The goal is a mean nearest-neighbour distance of 2.5667 Å for Te5Se7 (P1), within 0.0005 Å. We vary the biaxial strain in the (001) plane and calculate with PBEsol in VASP 6.6.1. Calculations are available only at -2, -1, 0, +1 and +2 %.

The first run, at 0 %, gives 2.5629 Å. Because stretching a crystal usually moves its atoms apart, a result that is too low points to +2 %. That setting gives 2.5668 Å. The target is reached within the tolerance. In total, two runs were made.